Calculations with PBEsol in VASP are used to find a strain along [010] under uniaxial stress for Co5RuW2 (Amm2). At that setting, the density should equal 13.82 g/cm³ within 0.02 g/cm³. The choice of setting is limited. A run can be made at -3, -1.5, 0, +1.5 and +3 % only.

We begin at +1.5 %. The result is 13.52 g/cm³. The current value is too low. We recall that stretching a crystal usually lowers its density. This points to 0 % as the next setting, and the calculation gives 13.61 g/cm³. A straight line through the last two runs reaches the target at about −3.5 %. The nearest available setting is −3 %. It gives 13.81 g/cm³. The target of 13.82 g/cm³ is thus met. The search required three runs.